### Search of crystals that contain gallium for a target minimum direct gap

Among 14 crystals that contain gallium, one with a minimum direct gap of 2.957 eV, within 0.050 eV, is sought. Calculations use r2SCAN+D3(BJ) in GPAW 26.7.0, one candidate per run.

Candidate mean nearest-neighbour distances from earlier calculations are tabulated below.

| candidate | mean nearest-neighbour distance (Å) |
|---|---|
| Ga2AsP (P3m1) | 2.39 |
| Ga3As2P (Imm2) | 2.39 |
| Ga4Te3Se (P3m1) | 2.52 |
| Ga2In2SeS3 (Cm) | 2.39 |
| AlGa2P3 (I-4m2) | 2.36 |
| ZnGa2S4 (I-4) | 2.29 |
| Ga2SeS (P-6m2) | 2.40 |
| Ga2HgTe4 (I-4) | 2.65 |
| GaInS2 (P-3m1) | 2.43 |
| AlGaSbAs (Pmm2) | 2.52 |
| Al2Ga6TeSe7 (P3m1) | 2.46 |
| Ga3SbP2 (I-4m2) | 2.43 |
| Al2Ga6Te3Se3S2 (Pm) | 2.46 |
| GaInAs2 (R3m) | 2.49 |

The choice of candidate follows a trend seen in earlier results for crystals that contain gallium. There, a larger mean nearest-neighbour distance mostly comes with a smaller minimum direct gap.

1. Candidate 1: Ga2In2SeS3. Result: 1.406 eV.
2. The last value is too low. Moving to a smaller mean nearest-neighbour distance, the next candidate is ZnGa2S4, with 2.29 Å. It gives 2.974 eV.

This crystal is the one sought. The search is complete.